# Search for a specified defect formation energy in silicon vacancies

Which of 13 silicon vacancies has a defect formation energy of 4.038 eV, within 0.300 eV? We answer this by calculating the defect formation energy of one candidate after another with MACE-MPA-0 in MACE 0.3.16.

Values of outward shift of the neighbours for all candidates, known from earlier calculations, are collected in the table below.

```
candidate,crystal structure,defect,mean outward shift of neighbours (Å)
Si4GeC3,P-43m,"Si vacancy, cell of 31 atoms",-0.4
TiSi4C5,P3m1,"Si vacancy (site 1 of 4), cell of 39 atoms",0.2
TiSi2,Cmcm,"Si vacancy (8-fold site), cell of 29 atoms",0.0
CeCo2Si2,I4/mmm,"Si vacancy, cell of 24 atoms",0.0
TiSiC2,Cm,"Si vacancy (site 4 of 5), cell of 39 atoms",0.7
SiGe3Sn2,P3m1,"Si vacancy (next to 4 Sn), cell of 35 atoms",-0.4
Si5CN8,I-4,"Si vacancy (site 2 of 2), cell of 55 atoms",0.0
Sc2AlSi2,P4/mbm,"Si vacancy, cell of 29 atoms",0.0
ZnHgSiSe4,I-4,"Si vacancy, cell of 34 atoms",-0.5
WMoSi4,P2_1/m,"Si vacancy (next to 3 Mo, 5 Si and 2 W), cell of 23 atoms",0.0
ZrHfSi2O8,I-4m2,"Si vacancy (site 1 of 2), cell of 35 atoms",0.1
HfNiSi,I-4m2,"Si vacancy, −0.75% biaxial strain in the (001) plane, cell of 23 atoms",0.1
SiC,Cmc2_1,"Si vacancy (site 1 of 2), +2% biaxial strain in the (11-20) plane, cell of 31 atoms",0.2
```

Earlier results for silicon vacancies link a larger outward shift of the neighbours to a higher defect formation energy in most cases, and the candidates are chosen accordingly. The Si vacancy in SiGe3Sn2 is calculated first and gives a defect formation energy of 0.962 eV. Being below the target, the result calls for a larger outward shift of the neighbours. The next candidate, the Si vacancy in CeCo2Si2 at 0.0 Å, gives 3.268 eV. To raise the result, we select the Si vacancy in HfNiSi, with a larger outward shift of the neighbours of 0.1 Å. Its value is 3.913 eV. After three runs, the target is met by the Si vacancy in HfNiSi, with 3.913 eV.